Screening crystals that contain barium for a chosen mean nearest-neighbour distance

The task: find, among 11 crystals that contain barium, a crystal whose mean nearest-neighbour distance is 2.9663 Å within 0.0300 Å. We run PBEsol in VASP, one candidate at a time.

The mean atomic mass of each candidate is already known and listed here.

```
candidate        structure  mean atomic mass (u)
BaSrPb2S6            I-42m                  83.2
Ba3TeO2             I4/mmm                  95.3
Ba3HfTi2O9           P-3m1                  55.3
BaAlAgH6             F-43m                  30.9
BaSrHf2Pd4Bi4          R3m                 153.6
BaZnAsF             P4/nmm                  74.2
Ba3TaRhO7             I4mm                  67.3
BaSrWMoO8              I-4                  52.7
BaPt2          cubic Laves                 175.8
BaSrW2O6            P4/mmm                  68.9
Ba2FeWO6             Fm-3m                  61.0
```

The choice follows a trend seen for crystals that contain barium. Earlier results show that a higher mean atomic mass mostly comes with a larger mean nearest-neighbour distance.

For BaSrW2O6, the first candidate, the mean nearest-neighbour distance is 2.1588 Å. That is too low, so the next pick has a higher mean atomic mass: BaPt2, at 175.8 u. It gives 2.9509 Å. So this crystal is the one we were looking for.